The search described here concerns the biaxial strain in the (100) plane at which the density of AlInBiAs (Pmm2) attains 6.03 g/cm³, allowing a deviation of 0.01 g/cm³. It relies on calculations with PBEsol, run in GPAW 26.7.0. For this purpose, computations are limited to the values -3, -2, -1 and 0 %.

An initial calculation at -2 % yields 6.10 g/cm³. It is known that stretching a crystal usually lowers its density. As the value at this stage is too high, the search proceeds to -1 %, which gives 6.03 g/cm³. With this result the target of 6.03 g/cm³ is met within the tolerance, and the search is complete.